## Dependence of the mean nearest-neighbour distance of Si4Ge (R3m) on strain along [0001] under uniaxial stress

For Si4Ge (R3m), the strain along [0001] under uniaxial stress is varied until the mean nearest-neighbour distance is within 0.0010 Å of 2.3679 Å. All runs use PET-OMAD-S in UPET 0.3.1. The permitted settings are -2, -1, 0, +1 and +2 %. No other values can be requested.

The first run, at 0 %, gives 2.3588 Å. The current value is too low. Since stretching a crystal usually moves its atoms apart, the next setting is +1 %, which gives 2.3674 Å. This value meets the target within the tolerance, and the search is finished after two runs.